## Share of In replaced by Al required for a target lattice parameter a in GaInSb2 (P3m1)

At which share of In replaced by Al does the lattice parameter a of GaInSb2 (P3m1) come to 4.404 Å, within 0.006 Å? Calculations with PBEsol in the unnamed code answer this. The available settings are limited to 0, 33.3, 66.7 and 100 %, and no runs are possible between or beyond them.

Starting at 0 %, the calculation gives 4.452 Å.

The starting setting sat at the edge of what is available, and the value it produced is too high. That leaves only settings on one side. Running 33.3 % next gives 4.406 Å.

The value falls within the tolerance of the target, which completes the search in two runs.